We search for the biaxial strain in the (10-10) plane that brings the in-plane stress of Pd (hcp) to -2.825 GPa, within 0.400 GPa, using PBE calculations in GPAW 26.7.0. Calculations are available only at -2, -1, +1 and +2 %.

The run at +2 % comes first and gives 3.628 GPa. Because more stretching needs more tensile stress, a value that is too high points to the next setting, -1 %. It gives -1.790 GPa. By linear estimate from the last two runs, the target lies at about -1.6 %. The run at -2 %, the nearest setting available, gives -3.571 GPa. With the target of -2.825 GPa falling between the results for the neighbouring settings -2 % and -1 %, and neither within tolerance, the search ends without a match. The best available setting is -2 %, giving -3.571 GPa. The target would be reached at about -1.6 % on a straight line between the two.

Summary of all runs in order of execution:

<table>
<tr><th>strain (%)</th><th>in-plane stress (GPa)</th></tr>
<tr><td>2</td><td>3.628</td></tr>
<tr><td>-1</td><td>-1.790</td></tr>
<tr><td>-2</td><td>-3.571</td></tr>
</table>